Our task is to find the pressure for which the change in volume per atom of Ba (bcc) comes to -29.4 %, allowing a deviation of 1.0 %. The calculations are done with revTPSS in VASP. Runs were not possible at arbitrary settings. We could use 1.5, 3, 4.5 and 6 GPa and no others.

Our first calculation is at 3 GPa. The result is -21.7 %.

That is higher than we want. One run alone does not show which way the setting should change, so a second run follows at 4.5 GPa, giving -29.4 %. The value is within the tolerance, which completes the search after two runs.